For LaH2F (P6/mmm), the strain along [11-20] under uniaxial stress is sought at which the static permittivity equals 14.05 within 0.05. The search uses PBEsol as implemented in Quantum ESPRESSO. Runs may be carried out at -3, -2, -1 and 0 %, and at no other settings.

The first run, at -3 %, gives 14.90.

The first run was made at one end of the range of settings, and its value came out too high. Only settings on one side of it therefore remain, so -2 % was run next, giving 14.42.

On a linear estimate from the two most recent runs, the target lies near -1.2 %. A run at -1 %, the nearest available setting, gives 14.07.

The target is reached to within tolerance, and the search ends.